Identification of a crystal with a specified Fermi velocity among crystals that contain iridium

Among 9 crystals that contain iridium, a crystal is sought whose Fermi velocity is 4.8 ×10⁵ m/s, to within 0.1 ×10⁵ m/s. For this purpose the Fermi velocity is calculated candidate by candidate with vdW-DF-C09 using SIESTA 5.4.2.

The table below lists the known mean atomic mass of each candidate.

| candidate | mean atomic mass (u) |
|---|---|
| PtIr (R-3m) | 194 |
| CuIr (Cmmm) | 128 |
| VIr3 (Cu3Au type) | 157 |
| TaIr3 (Cu3Au type) | 189 |
| Cu2Ir (CdI2 type) | 106 |
| Co2NiIr (Pmm2) | 92 |
| AlIr (CsCl type) | 110 |
| ScIr3 (Cu3Au type) | 155 |
| InCuAgIr (Pmmm) | 120 |

In earlier results for crystals that contain iridium, the Fermi velocity mostly rises with the mean atomic mass, a higher mean atomic mass going with a higher Fermi velocity. This trend guides the selection. For the first candidate, Co2NiIr, the calculation gives 2.5 ×10⁵ m/s. This result is too low, so a crystal with a higher mean atomic mass is taken next: VIr3, with a mean atomic mass of 157 u. It gives 4.8 ×10⁵ m/s. Since this value lies within the tolerance, the crystal is identified as the one that was sought, two runs having been made in all.